This section shows how to search a set of 10 crystals that contain magnesium for a formation energy of -1.46 eV/atom, within 0.07 eV/atom. The formation energy of each candidate is calculated in turn with PBEsol in Quantum ESPRESSO 7.5.

For each candidate, the volume per atom is known from earlier calculations and is shown below.

| candidate | structure | volume per atom (Å³) |
|---|---|---|
| Mg3P2 | Pn-3m | 21.40 |
| Ba2MgB2O6 | R-3m | 12.31 |
| MgGeO3 | Pnma | 9.24 |
| Mg3PbS4 | Pm-3m | 20.00 |
| MgCd3O4 | Cmc2_1 | 14.96 |
| MgZnCd2As2I2 | Pm | 31.31 |
| MgCd3 | Cu3Au type | 20.65 |
| MgCdTeSe | Pmm2 | 30.35 |
| MgHfN2 | I4_1/amd | 11.09 |
| MgZnCd3Te5 | Cm | 32.76 |

To choose among the candidates, we can draw on earlier results for crystals that contain magnesium. In these, crystals with a larger volume per atom mostly have a higher formation energy.

The first candidate is MgHfN2, with a calculated formation energy of -1.62 eV/atom. This is too low, so we next choose a crystal with a larger volume per atom: Ba2MgB2O6, whose volume per atom is 12.31 Å³. It gives -2.85 eV/atom. The result for Ba2MgB2O6 has moved away from the target, contrary to the rule of thumb. This shows that the volume per atom is not the only factor that matters. Since the value is too low, the next candidate should have a larger volume per atom. We take MgCdTeSe (30.35 Å³) and find -0.72 eV/atom. From a straight line through the last two results we estimate a volume per atom of about 24.08 Å³. The best match among the remaining crystals is Mg3P2 (21.40 Å³), for which we find -0.47 eV/atom. Against our expectation, Mg3P2 takes us further from the target. Evidently the volume per atom does not determine the result on its own. Since the value is too high, the next candidate should have a smaller volume per atom. We take MgCd3O4 (14.96 Å³) and find -1.42 eV/atom. Since the value lies within the tolerance, this is the crystal we set out to find. In total the search required five runs.